Which of 8 films that contain lead has an ionisation energy of 5.24 eV, within 0.08 eV? The candidates were calculated one at a time with r2SCAN in VASP 6.6.1 to answer this. Previous calculations supply the band gap for all candidates, listed in the table that follows.

| candidate | crystal structure | film | band gap (eV) |
|---|---|---|---|
| LiGaPb2O6(10-10) | P-31m | 14.0 Å | 0.527 |
| PbClF(11-20) | P6_3/mmc | 8.5 Å | 4.386 |
| ZnPbS2(11-20) | R3m | 3.9 Å | 2.269 |
| PbSe(110) | rock salt | 11.0 Å | 0.297 |
| Sn2Pb3Se4S(11-20) | R3m | 8.5 Å | 1.190 |
| MgPbSeS(11-20) | P-6m2 | 9.9 Å | 1.397 |
| PbSnS2(010) | Amm2 | 6.1 Å | 0.975 |
| Pb3TeSe2(110) | P2/m | 3.8 Å | 0.563 |

For films that contain lead, previous results indicate that the ionisation energy is mostly higher when the band gap is larger, and the search made use of this.

Sn2Pb3Se4S(11-20) is taken first, and its ionisation energy comes to 4.57 eV. To raise the value, the search moves to a larger band gap and takes ZnPbS2(11-20) (2.269 eV), which gives 5.42 eV. The value is too high, which points to a crystal with a smaller band gap, and MgPbSeS(11-20), whose band gap is 1.397 eV, yields 5.33 eV. After three runs, the search closes without finding the crystal. The rule that guided it, applied to the values obtained, calls for a band gap from 1.190 eV to 1.397 eV, but no remaining candidate has a band gap in that range. The closest value came from MgPbSeS(11-20), which gave 5.33 eV.